The aim is to find the share of Sc replaced by Ga at which the band gap of ScInN2 (R-3m) reaches 0.4 eV, within 0.1 eV, using PBEsol calculations in CP2K 2026.2. We can run the calculations at 0, 33.3, 66.7 and 100 %, and at no other settings.

The first run, at 66.7 %, gives 1.0 eV. Since the value is too high and a single run gives no direction, 100 % is tried next, with a result of 0.4 eV. That is close enough to 0.4 eV, and the search stops after two runs.